# A search over single layers for a target ionisation energy

The goal is an ionisation energy of 5.27 eV, within 0.07 eV. The candidates are 13 single layers. We compute them one by one using HSE06 in VASP 6.6.1. The geometries were fixed in advance. They had been relaxed with PBE+D3(BJ).

The table below lists the band gap for each candidate. These values come from earlier calculations.

```
candidate,band gap (eV)
ZrNCl,2.94
BiSb3Te5Se,1.04
Pt3SnS8,2.32
Bi2Se2S,1.55
AgI,3.12
Sb2TeSeS,1.06
WS3,1.68
GaS,3.36
GaInTe2,2.19
ZrHf3Se8,1.15
SbBr3,3.19
WMo2S6,2.21
TiS2,0.58
```

Earlier results for single layers show a trend. Those with a larger band gap mostly have a higher ionisation energy. We use this to guide the choice.

First up is Pt3SnS8, which gives 6.86 eV. The result is too high, so the next band gap should be smaller. BiSb3Te5Se has 1.04 eV. It gives 5.23 eV. This meets 5.27 eV within the tolerance. So the search has found its crystal.